## Tuning the lattice parameter a of NbMoN2 (P-6m2) by pressure

Target: a lattice parameter a of 2.885 Å for NbMoN2 (P-6m2), with a tolerance of 0.002 Å. The setting to vary is the pressure, and the calculations use r2SCAN in VASP. The settings available for the runs are 0, 2.5, 5, 7.5 and 10 GPa, and no others.

Run one is at 0 GPa. It gives 2.916 Å. Because pressure usually shortens the lattice parameters and the current value is too high, the next setting to try is 5 GPa. This yields 2.900 Å. The linear estimate from the last two runs puts the target near 9.7 GPa. We run at 10 GPa, the closest setting available, and get 2.885 Å. The value lies within the tolerance of the target, so no further runs are needed.